For Ga4Sb3P (P-43m), the share of Ga replaced by Al is varied until the mean nearest-neighbour distance is 2.5150 Å within 0.0006 Å. All runs use r2SCAN in the unnamed code. The settings open to calculation are 0, 25, 50, 75 and 100 %, and no others.

The first run, at 75 %, gives 2.5178 Å. This is too high, and one run does not show which way to go. A second run at 25 % gives 2.5126 Å.

By a straight line through the last two runs, the target lies near 48 %. At 50 %, the nearest available setting, the result is 2.5152 Å. That is close enough to the target, so the search stops here.

The runs, in the order in which they were carried out, are as follows.

```
share replaced (%)  mean nearest-neighbour distance (Å)
75                                               2.5178
25                                               2.5126
50                                               2.5152
```